The density of GaAs (zinc blende) is to be brought to 5.16 g/cm³, within 0.01 g/cm³, by varying the pressure. Each run is a GFN1-xTB calculation in tblite 0.8.0. The accessible settings are limited to 0, 1, 2 and 3 GPa.

A first run at 3 GPa yields 5.24 g/cm³. So far the value is too high, and pressure raises the density. Hence the next run uses 2 GPa. Result: 5.17 g/cm³. This matches the target of 5.16 g/cm³ within the tolerance, so the search ends after two runs.